Searching crystals of space group P-43m for a given band gap

The goal is to find, among 8 crystals of space group P-43m, a crystal whose band gap is 0.51 eV to within 0.03 eV. The band gap was computed with PBE+D3(BJ) in SIESTA 5.4.2, candidate by candidate.

Earlier calculations give the following volume per atom for the candidates:

```
candidate  volume per atom (Å³)
Mg3Ag2Se4                 25.59
Cd3HgTe4                  34.19
AlB3P4                    13.82
Mg3Ag2S4                  22.34
Hg4TeSe3                  30.96
Al3BP4                    18.06
CaZn3O4                   13.21
Mg3Ag2Te4                 30.85
```

For crystals of space group P-43m, earlier results suggest that those with a larger volume per atom mostly have a smaller band gap. That helps narrow down which candidate to try.

Mg3Ag2S4 comes first, at 1.32 eV. Since the result is above the target, I picked a crystal with a larger volume per atom, Cd3HgTe4 with 34.19 Å³, and got 0.51 eV. This one meets the target of 0.51 eV, so the search ends here after two runs.